Matching a target maximum zone-centre phonon frequency without LO shift among crystals that contain carbon

The question was which of 9 crystals that contain carbon had a maximum zone-centre phonon frequency without LO shift of 504.01 cm⁻¹, within 30.00 cm⁻¹. The maximum zone-centre phonon frequency without LO shift was calculated for one candidate at a time with MACE-MPA-0+D3(BJ) in MACE. The following table lists the mean nearest-neighbour distance of every candidate, as obtained in earlier calculations.

\begin{tabular}{lrr}
\hline
candidate & structure & mean nearest-neighbour distance (Å) \\
\hline
SiC & zinc blende & 1.886 \\
GeCO4 & C2 & 1.469 \\
SiCO4 & F-43m & 1.409 \\
Ge2CO6 & C2 & 1.558 \\
NbInC2 & P6\_3mc & 2.082 \\
Si7SnC8 & Cm & 1.895 \\
Si2SnCO8 & P3m1 & 1.541 \\
Pb2CO2 & I-4m2 & 2.189 \\
Si4SnC5 & R3m & 1.904 \\
\hline
\end{tabular}

Among crystals that contain carbon, a larger mean nearest-neighbour distance had mostly gone with a lower maximum zone-centre phonon frequency without LO shift in earlier results. The choice was guided by this.

The calculation for Ge2CO6, the starting candidate, gave 970.28 cm⁻¹. The value lay above the target, so SiC, with a larger mean nearest-neighbour distance (1.886 Å), followed. It gave 761.53 cm⁻¹. Too high. The search moved to a larger mean nearest-neighbour distance and chose NbInC2, at 2.082 Å, which gave 503.74 cm⁻¹. The search ended here, since this was the crystal that had been sought.